Finding the biaxial strain in the (10-10) plane at which the minimum optical phonon frequency of MoP (WC type) is 416 cm⁻¹, within 2 cm⁻¹, took several r2SCAN calculations in VASP, which I describe below. The settings open to us are -2, -1, 0, +1 and +2 %, and no other values can be run.

The first setting was 0 %, with a result of 396 cm⁻¹. This was below the target, but with only one run I could not tell which direction to take, so I tried -2 % next and got 415 cm⁻¹. Since this lies within the tolerance, the search was complete after two runs.